Target: a density of 4.019 g/cm³ for W2MoS9 (Cmmm), within 0.010 g/cm³, reached by adjusting the pressure. Each run is a PBEsol calculation in the unnamed code. Runs can be performed at the following settings only: 0, 1, 2, 3 and 4 GPa.

At 1 GPa, the first result is 3.867 g/cm³.

The value so far is too low. Since pressure raises the density, 3 GPa was run next. It gave 3.965 g/cm³.

A straight line through the two latest results meets the target at about 4.1 GPa. The setting 4 GPa is taken as nearest and gives 4.013 g/cm³.

The target is reached within the tolerance, and the search is stopped.